## Reaching a chosen density of states near the Fermi level in CsTiBr3 (P6_3/mmc) by adjusting biaxial strain in the (0001) plane

For CsTiBr3 (P6_3/mmc), we search for the biaxial strain in the (0001) plane that yields a density of states near the Fermi level of 0.489 states/eV per atom, allowing a deviation of 0.004 states/eV per atom. Each trial is a calculation with PBEsol in GPAW 26.7.0. A run is possible at each of 0, +1, +2 and +3 %, and these are the only settings we can use.

We begin at +2 %, where the calculation yields 0.513 states/eV per atom. This is too high, and a single run does not tell us which way to move, so a second run is made at 0 %. It gives 0.573 states/eV per atom. A linear estimate from the last two runs places the target at roughly +2.8 %, so the next run is at the nearest available setting, +3 %. It gives 0.489 states/eV per atom. That is within the tolerance around the target of 0.489 states/eV per atom, which brings the search to an end.